The aim is a maximum zone-centre phonon frequency without LO shift of 268.8 cm⁻¹ (within 20.0 cm⁻¹) among 12 crystals of three elements. PET-OMat-S calculations in UPET 0.3.1 treat one candidate at a time.

For each candidate, the mean nearest-neighbour distance from earlier calculations is shown below.

```
candidate  structure  mean nearest-neighbour distance (Å)
TaRuN2           P-6                                2.037
Al2GaPt2        P3m1                                2.541
TaNb2C3         Amm2                                2.274
Si3GeC2       P6_3mc                                1.993
LiRuP          P-62m                                2.396
Al6AsP5         Pmm2                                2.391
Cu3AuCl4      I4/mmm                                2.523
Al3AgSn           Cm                                2.839
Al3AsS3          R3m                                2.435
Zr4HfN5         I4/m                                2.271
PtIr3Ge4          Pm                                2.500
TiAl5Cu       P4/mmm                                2.578
```

Within crystals of three elements, previous results link a larger mean nearest-neighbour distance mostly to a lower maximum zone-centre phonon frequency without LO shift. The next candidate is chosen with this in mind. We begin with Al3AsS3, obtaining 291.1 cm⁻¹. A larger mean nearest-neighbour distance is needed, and PtIr3Ge4 (2.500 Å) is calculated next, returning 256.1 cm⁻¹. Since this agrees with the target of 268.8 cm⁻¹, the search ends with this crystal.